To find which of 13 crystals that contain titanium has a longitudinal speed of sound within 0.10 km/s of 4.70 km/s, I calculated the candidates in turn with MACE-MPA-0, using MACE 0.3.16.

The table below gives the mean atomic mass of each candidate, known before the search.

```
candidate          mean atomic mass (u)
ZrHfTiNbO8 (Pmmm)                  44.9
TiNb2Co7Mo3 (R3m)                  71.9
TiNb3Co8 (P-4m2)                   66.5
TiNb2CN2 (I4mm)                    45.6
Ba4TiRuO8 (Cmmm)                   59.0
CaTi2SnO6 (Amm2)                   35.1
TiSiN2O (Cm)                       24.0
Lu2TiNbO7 (Cm)                     54.8
ZrTiNbN3 (Imm2)                    45.7
HfTi3N4 (Pm-3m)                    47.3
TiNi3Ru3Mo (P4mm)                  77.9
HfTiWC (P-6m2)                    105.6
YScTi2O6 (P-3m1)                   32.6
```

The choice was guided by earlier results on crystals that contain titanium: those with a higher mean atomic mass mostly have a lower longitudinal speed of sound.

The first crystal I calculated was ZrHfTiNbO8, which gave 7.24 km/s. The result exceeded the target, and a candidate with a higher mean atomic mass was chosen, TiNi3Ru3Mo at 77.9 u. This gave 5.88 km/s. That was too high. I tried HfTiWC next, with a mean atomic mass of 105.6 u, which is higher, and found 4.70 km/s. So this is the crystal I was looking for, and I stopped after three runs.